Calculations with PBEsol in GPAW 26.7.0 are made for one candidate after another, to find which of 14 crystals of space group R3m that contain oxygen has a band gap of 2.4 eV within 0.2 eV.

For each candidate, previous calculations provide the formation energy, as shown below.

| candidate | formation energy (eV/atom) |
|---|---|
| Cs3Rb5O4 | −0.994 |
| ZrGe2SnO6 | −1.958 |
| BiFeO3 | −1.184 |
| ScAgO2 | −2.208 |
| Zr2SnPbO6 | −2.544 |
| KCNO | −1.005 |
| ZnSnO3 | −1.462 |
| Ba3TiMoO8 | −2.816 |
| ScFeO3 | −2.051 |
| InAgO3 | −0.722 |
| Ca3AsPO8 | −2.583 |
| CaMg2P2O8 | −2.588 |
| Sc2O3 | −3.501 |
| AlInCdO4 | −1.922 |

For crystals of space group R3m that contain oxygen, previous results indicate that the band gap is mostly smaller where the formation energy is higher. Candidates are chosen accordingly. For the first candidate, Ca3AsPO8, the band gap is found to be 4.4 eV. This is too high, so a crystal with a higher formation energy is taken next: ZnSnO3, whose formation energy is −1.462 eV/atom. It gives 0.0 eV. The last two results, joined by a straight line, point to a formation energy near −2.073 eV/atom. The closest remaining candidate, ScFeO3 (−2.051 eV/atom), gives 0.0 eV. Since the result is too low, Zr2SnPbO6 is chosen next for its lower formation energy of −2.544 eV/atom. The result is 2.5 eV. This crystal fulfils the requirement. No further candidates are examined.